We are looking among 10 films with (100) faces for one with an ionisation energy of 7.450 eV, to within 0.200 eV. Each candidate is calculated separately with HSEsol in the unnamed code. Keep in mind that the geometries were taken from a PBE relaxation done beforehand.

Earlier calculations give the band gap for each candidate, as listed below.

| candidate | crystal structure | film | band gap (eV) |
|---|---|---|---|
| KAlHF3(100) | – | 7 Å, H at the surface | 6.958 |
| La4Se3N2(100) | Pnnm | 7.2 Å | 2.150 |
| TiSiO4(100) | Cmmm | 15.7 Å | 2.406 |
| SiO2(100) | – | 8 Å, O at the surface | 6.444 |
| TaVO5(100) | Pmn2_1 | 5.6 Å | 2.980 |
| TiWO5(100) | Pmn2_1 | 3.8 Å | 4.247 |
| Si2SO3(100) | – | 8 Å, S at the surface | 1.598 |
| Al9SbAs2N6(100) | – | 10 Å, Sb at the surface | 1.994 |
| KAlF4(100) | – | 7 Å, F at the surface | 8.507 |
| KLaHf2O6(100) | Imm2 | 11.7 Å | 5.245 |

A useful guide for films with (100) faces: in earlier results, a larger band gap mostly came with a higher ionisation energy. We choose candidates with this in mind.

For Si2SO3(100), the first candidate, the ionisation energy is 4.997 eV. The result is below the target. We move to a larger band gap and pick TiWO5(100) (4.247 eV), which gives 8.104 eV. Fitting a straight line to the last two results gives an estimated band gap of 3.689 eV. TaVO5(100), at 2.980 eV, is the best match left. It yields 7.518 eV. This is within the tolerance, so the search ends with this crystal after three runs.